### Screening crystals that contain copper by longitudinal speed of sound

This search goes through 12 crystals that contain copper to find one with a longitudinal speed of sound of 4.91 km/s within 0.09 km/s. Candidates are calculated one by one using LDA in SIESTA. For each candidate, the volume per atom is known from previous calculations:

```
candidate     structure  volume per atom (Å³)
Cu4ICl3           P-43m                 19.96
CdCuO2            P-4m2                 11.28
LiCu3O2            R-3m                 11.85
Cu4BrCl3          P-43m                 18.83
CuBr        zinc blende                 21.32
Li2CuSb           F-43m                 14.87
In3CuP2Te2        P-4m2                 26.97
LiCuBrCl             Pm                 20.35
Al2CoCu         Heusler                 11.69
Cu4Br3Cl          P-43m                 20.46
CuIr             P4/mmm                 12.59
CuPdO2             R-3m                 10.59
```

We can use a trend from earlier results here. For crystals that contain copper, those with a larger volume per atom mostly have a lower longitudinal speed of sound.

The search begins with LiCuBrCl. Its longitudinal speed of sound is 3.60 km/s. We are below the target. The next crystal, CuIr, has a smaller volume per atom (12.59 Å³) and gives 4.75 km/s. Fitting a straight line to the last two results gives a volume per atom of about 11.51 Å³. The best match left is Al2CoCu (11.69 Å³), which comes out at 6.51 km/s. That is too high, so we move to a crystal with a larger volume per atom: LiCu3O2, at 11.85 Å³. It gives 4.78 km/s. The search stops here with no hit. Judging from the results and the selection rule, the volume per atom of the wanted crystal should lie between 11.69 Å³ and 11.85 Å³, and no candidate left on the list has a volume per atom in that window. For reference, the nearest value came from LiCu3O2: 4.78 km/s.